Finding the pressure that gives Mo (bcc) a target Drude plasma energy

The question here is at which pressure the Drude plasma energy of Mo (bcc) reaches 9.043 eV, within 0.020 eV. We answer it with r2SCAN calculations in the unnamed plane-wave code. The set of settings that can be run is fixed to 0, 2.5, 5, 7.5 and 10 GPa.

At 2.5 GPa, the first calculation comes out at 8.764 eV. This is too low. To find out which way the value moves, we make a second run at 0 GPa and get 8.672 eV. Drawing a straight line through the last two points puts the target near 10.1 GPa. We run at 10 GPa, the closest setting we can use, and get 9.044 eV. This meets the target within the tolerance. The search took three runs in total.